For BaSrHf2O6 (P4/mmm), we search for the biaxial strain in the (001) plane that gives a density of 7.613 g/cm³, within 0.020 g/cm³, using MACE-MPA-0 as implemented in MACE. We compute this quantity only at -0.8, 0, +0.8 and +1.6 %.

At 0 %, the calculation yields 7.750 g/cm³. With the current value too high, we turn to +0.8 %, because stretching a crystal usually lowers its density. This run yields 7.659 g/cm³. This moves toward the target without reaching it. A further step to +1.6 % gives 7.569 g/cm³. The neighbouring settings +0.8 % and +1.6 % bracket the target of 7.613 g/cm³, yet both results lie outside the tolerance. Setting +1.6 % comes closest at 7.569 g/cm³. Linear interpolation between the two places the target near +1.21 %.